The search covers 10 crystals of space group C2 that contain oxygen. The goal is a lattice parameter a within 0.080 Å of 7.514 Å, computed with optB88-vdW in SIESTA for one candidate after another. The table lists the known mean atomic mass of every candidate.

| candidate | mean atomic mass (u) |
|---|---|
| YInSi2O7 | 34 |
| HfTiO4 | 48 |
| Li2TaNbO6 | 38 |
| LiTaNbAgO6 | 48 |
| Si2CO6 | 18 |
| GeC3O8 | 20 |
| SnCO4 | 32 |
| Na2TaNbO6 | 42 |
| NaLiTaNbO6 | 40 |
| KLiTaNbO6 | 42 |

Earlier calculations on crystals of space group C2 that contain oxygen show mean atomic masses and lattice parameters a mostly moving in opposite directions: a higher mean atomic mass tends to come with a smaller lattice parameter a. The search relies on this.

For SnCO4, the first candidate, the calculated lattice parameter a is 7.110 Å. Since the value falls short of the target, we pick GeC3O8, with a lower mean atomic mass of 20 u. Its result is 5.934 Å. The result for GeC3O8 moved away from the target, against the rule of thumb, so the mean atomic mass is not all that counts. The search continues. Since the value falls short of the target, we pick Si2CO6, with a lower mean atomic mass of 18 u. Its result is 7.505 Å. This crystal is the match, and the search concludes.